At which biaxial strain in the (001) plane does the volume per atom of MoAs (Pnma) reach 15.51 Å³, within 0.04 Å³? This is answered with PBEsol calculations in the unnamed code. Calculations can be carried out only at the following settings: -2, -1, 0, +1 and +2 %.

A first run at 0 % yields 15.86 Å³. At this stage the value is too high. Given that stretching a crystal usually gives it more volume, −2 % is the setting to try next, and it gives 15.51 Å³. This is within the tolerance of the target, and the search ends.